**A crystal with a chosen density of states near the Fermi level among crystals of space group P-4m2**

Here is how I searched the 14 crystals of space group P-4m2 for one with a density of states near the Fermi level of 0.221 states/eV per atom, to within 0.040 states/eV per atom. Each density of states near the Fermi level was calculated separately with PBEsol in GPAW 26.7.0.

The table below lists the volume per atom of each candidate, taken from earlier calculations.

| candidate | volume per atom (Å³) |
|---|---|
| Co2IN | 15.41 |
| BeSnS2 | 20.95 |
| Pb2NCl | 25.34 |
| RbInPbP2 | 35.73 |
| Y2AgAuSb4 | 23.26 |
| NbFeCo3Cu3 | 11.59 |
| MnFeCo2Ni4 | 10.71 |
| Cs2AgBiSb2 | 37.82 |
| Si3Pb | 24.13 |
| La2AgAuSb4 | 25.34 |
| AlFeNi3Pd3 | 12.55 |
| Mg2Co3Cu3C2 | 11.12 |
| Mg2Co3Pt3C2 | 12.52 |
| Co3Ni3PtW | 11.54 |

Since earlier results for crystals of space group P-4m2 show that a larger volume per atom mostly comes with a lower density of states near the Fermi level, I let this guide the choice.

1. The first candidate was NbFeCo3Cu3, with a density of states near the Fermi level of 0.596 states/eV per atom.
2. That is too high, so next I took a crystal with a larger volume per atom: BeSnS2, whose volume per atom is 20.95 Å³. It gave 0.261 states/eV per atom.

That makes this crystal the one being looked for, and the search stops here.